At which biaxial strain in the (001) plane does the minimum direct gap of Sb2S3 (Pnma) reach 2.053 eV, within 0.010 eV? Calculations with TASK in GPAW 26.7.0 are used to find out. Prior to the calculations, each structure was relaxed using r2SCAN+D3(BJ). Runs can be performed at 0, +1.5, +3 and +4.5 % and at no other settings.

A first calculation at 0 % yields 2.086 eV. A value too high at the extreme setting leaves settings on one side only. Of these, +1.5 % comes next. Its result is 2.025 eV. The results for 0 % and +1.5 %, two neighbouring settings, enclose the target of 2.053 eV, yet neither is within the tolerance. No setting is found. The best available is +1.5 %, with 2.025 eV. Linear interpolation between the two suggests about +0.8 %.